For CuSbSe2 (Pnma), the biaxial strain in the (001) plane is varied until the density reaches 5.79 g/cm³, within 0.02 g/cm³. Each value comes from r2SCAN in VASP. Runs are restricted to -1.5, 0, +1.5 and +3 %, and no other settings can be requested.

The first run, at 0 %, gives 5.94 g/cm³.

So far the result is too high. It is known that stretching a crystal usually lowers its density, so +3 % is the next setting to try. It gives 5.76 g/cm³.

The target is bracketed by 0 % and +3 %. Running at +1.5 % yields 5.84 g/cm³.

The search ends without a match. The target of 5.79 g/cm³ falls between the results of the neighbouring settings +1.5 % and +3 %, and both miss it by more than the tolerance. +3 % comes closest, at 5.76 g/cm³. Linear interpolation puts the target near +2.4 %.